This search covers 12 crystals that contain zinc. The aim is a band gap of 1.994 eV, within 0.200 eV, calculated with r2SCAN+D3(BJ) in VASP 6.6.1, one crystal after another. We take structures that were relaxed beforehand with PBEsol, not with the method of these calculations. The mean atomic mass is already known for every candidate:

| candidate | mean atomic mass (u) |
|---|---|
| ZnTe (wurtzite) | 96.5 |
| ZnSn5BiAsP2 (Amm2) | 100.5 |
| ZnAg (CsCl type) | 86.6 |
| Na6ZnGa2 (C2/m) | 38.1 |
| MgZnTe2 (Cm) | 86.2 |
| ZnS (P6_3mc) | 48.7 |
| MgZn3S4 (P3m1) | 43.6 |
| Li6ZnGa2 (C2/m) | 27.4 |
| Li4MgZnSiGeO8 (Pm) | 21.6 |
| ZnBi (Pbca) | 137.2 |
| ZnSiH2O4 (Pm) | 19.9 |
| ZnHg2PbTe4 (Pmm2) | 148.0 |

For crystals that contain zinc, earlier results link a higher mean atomic mass to a smaller band gap in most cases. That guides which candidate comes next.

We start with ZnHg2PbTe4 and get 0.312 eV. We need a higher value and turn to ZnSn5BiAsP2, with a lower mean atomic mass of 100.5 u. It returns 0.000 eV. Against expectation, ZnSn5BiAsP2 takes us further from the target. Clearly the mean atomic mass is not the only factor. We carry on. Since the value is too low, we try MgZn3S4, which has a lower mean atomic mass (43.6 u). Result: 2.968 eV. The linear estimate from the last two results points to a mean atomic mass near 62.3 u. The closest remaining candidate is ZnS, at 48.7 u. Result: 2.804 eV. We need a lower value and turn to MgZnTe2, with a higher mean atomic mass of 86.2 u. It returns 2.149 eV. That matches 1.994 eV, and the search ends with this crystal after five runs.